## Matching a wanted band gap in AlSb (wurtzite) by changing the strain along [0001] under uniaxial stress

You want to know what strain along [0001] under uniaxial stress brings the band gap of AlSb (wurtzite) to 1.32 eV, give or take 0.01 eV. I find out with G0W0@PBE in ABINIT. Before these calculations, r2SCAN serves to relax the crystal structures. I can run the calculations at -2.25, -1.5, -0.75 and 0 % and at no other settings.

The first run, at -0.75 %, gives 1.47 eV. The value is too high. With only one run I cannot tell the direction, so I try -1.5 % next and get 1.41 eV. A straight line through the last two results points to about -2.62 %. I run -2.25 %, the closest setting available, and it gives 1.32 eV. That is within the tolerance, and the search stops here.